Goal: a mean nearest-neighbour distance of 2.355 Å for Fe2Si5 (P4/mmm), within 0.001 Å, by tuning the biaxial strain in the (001) plane. Calculations: PBE in Quantum ESPRESSO. Runs are possible at -3, -1.5, 0, +1.5 and +3 % and at no other setting.

Starting at 0 %, I get 2.358 Å.

So far the result is too high. I know that stretching a crystal usually moves its atoms apart, so the next setting to try was -1.5 %. It gave 2.353 Å. No setting hits the target. -1.5 % and 0 % are neighbours, and 2.355 Å lies between their results, but neither is within tolerance. The closest is -1.5 % with 2.353 Å. A straight line between the two reaches 2.355 Å at about -0.9 %.